Finding the biaxial strain in the (100) plane that gives TiTaO4 (Cmmm) a desired strain normal to the plane

The question addressed here is at which biaxial strain in the (100) plane the strain normal to the plane of TiTaO4 (Cmmm) reaches 0.18 %, within 0.03 %, and it is answered by PBEsol calculations in VASP. Calculations are available only at -1, -0.5, +0.5 and +1 %, so the answer can be given only in terms of these settings.

At +0.5 %, the initial run produces -0.18 %.

It is established that a crystal that is stretched in a plane usually gets thinner across it. As the value found up to this point is too low, the search continued at -0.5 %, where the calculation gave 0.18 %.

Since this agrees with the target of 0.18 % within the tolerance, no further runs are needed.